## Finding the share of Hf replaced by Sn that gives HfO2 (P4_2/nmc) a chosen volume per atom

Using HSE06 in VASP, we look for the share of Hf replaced by Sn that brings the volume per atom of HfO2 (P4_2/nmc) to 11.312 Å³, within 0.020 Å³. Keep in mind that the settings are fixed in advance. Only 0, 25, 50, 75 and 100 % can be used.

A first calculation at 25 % yields 11.032 Å³.

This is too low, and a single run does not show which way to go. So a second run is made at 50 %. It gives 11.174 Å³.

Following a straight line through the last two points, the target should lie near 74 %. So the next run is at 75 %, the closest setting, and gives 11.273 Å³.

That step was in the right direction, but short of the target. A run further on, at 100 %, gives 11.371 Å³.

The target 11.312 Å³ lies between the results for 75 % and 100 %, which are neighbouring settings, but neither result is within the tolerance. The closest is 75 %, with 11.273 Å³. A straight line between the two results reaches the target at about 85 %.